Finding a crystal with a chosen band gap among crystals of space group P2_1/c

The aim is to find, among 10 crystals of space group P2_1/c, one with a band gap of 1.935 eV within 0.100 eV. Candidates are calculated one at a time with LDA in SIESTA.

Values of volume per atom from prior calculations are available for all candidates:

| candidate | volume per atom (Å³) |
|---|---|
| YNbO4 | 12.699 |
| PdPtTe4 | 23.843 |
| HfO2 | 11.011 |
| MnIrS4 | 13.675 |
| ZrHfO4 | 12.281 |
| IrP2 | 14.903 |
| CoSb2 | 19.456 |
| SnSiO4 | 9.698 |
| TiO2 | 9.300 |
| ZrO2 | 11.386 |

Among crystals of space group P2_1/c, a larger volume per atom has in earlier results mostly gone with a smaller band gap. The search makes use of this.

Starting with TiO2, the result is 2.107 eV.

This is too high, so a crystal with a larger volume per atom is taken next: SnSiO4, whose volume per atom is 9.698 Å³. It gives 1.932 eV.

The crystal therefore meets the requirement, and the search stops after two runs.